To identify which of 13 crystals of space group R3 reaches a density of 8.221 g/cm³ within 0.200 g/cm³, the density is calculated candidate by candidate with PBE as implemented in VASP. Known values of the mean atomic mass for the candidates are collected in the following table.

```
candidate,mean atomic mass (u)
Pd4SiSn3,101.2
Ni3TeO6,40.0
Zn2CdS3,56.6
NaTa2Ag3Sb2O12,57.2
ScFeBi2O6,61.5
ZrSi5C6,25.3
Mn2BiAsO6,49.0
VCo3Si3Ge,48.1
NaLiNb2S6,40.8
BaCdSn2O6,58.3
GaFeBi2O6,64.0
Sc2TaNbSe6,83.8
SrSc2SnO6,39.2
```

Earlier results indicate that, within crystals of space group R3, the density mostly rises with the mean atomic mass: those with a higher mean atomic mass have a higher density. The search was directed on this basis.

A value of 6.228 g/cm³ is found for the first candidate, Ni3TeO6.

The result lies below the target. Accordingly, ScFeBi2O6, whose mean atomic mass of 61.5 u is higher, is calculated next and gives 7.520 g/cm³.

The value is too low, and GaFeBi2O6, having a higher mean atomic mass of 64.0 u, is therefore examined. It gives 8.242 g/cm³.

This crystal is therefore the one that was sought, and the search was concluded after three runs.